A search through crystals of space group P6_3mc for a wanted maximum zone-centre phonon frequency without LO shift

To find the crystal among 15 crystals of space group P6_3mc whose maximum zone-centre phonon frequency without LO shift is 832.0 cm⁻¹, within 30.0 cm⁻¹, the candidates were calculated one by one with UPET at the PET-MAD-S 1.6+D3(BJ) level.

The table below gives the mean nearest-neighbour distance for each candidate, taken from earlier calculations.

```
candidate  mean nearest-neighbour distance (Å)
CaAlSbO                                  2.136
Al2SeS                                   2.378
BiTeF                                    2.690
BiTeCl                                   2.990
CaAlAsO                                  2.070
In2SeS                                   2.582
MoPBr                                    2.479
TiSiC2                                   1.910
WAsBr                                    2.556
WSeS                                     2.450
HfSiC2                                   1.939
LaTeCl                                   3.017
BiTeBr                                   3.048
InTeCl                                   2.832
BiTeI                                    3.115
```

Since earlier results for crystals of space group P6_3mc show that a larger mean nearest-neighbour distance generally comes with a lower maximum zone-centre phonon frequency without LO shift, this was used as a guide in the search.

The search begins with HfSiC2, for which the calculation gives 898.5 cm⁻¹.

As this is too high, a crystal with a larger mean nearest-neighbour distance was needed, so CaAlSbO (mean nearest-neighbour distance of 2.136 Å) came next and gave 774.6 cm⁻¹.

According to a straight line through the last two results, a mean nearest-neighbour distance of about 2.045 Å should meet the target. The closest of the remaining crystals is CaAlAsO, with 2.070 Å, which gives 808.4 cm⁻¹.

This value is sufficiently close to the target, so this crystal is the one the search was aiming for.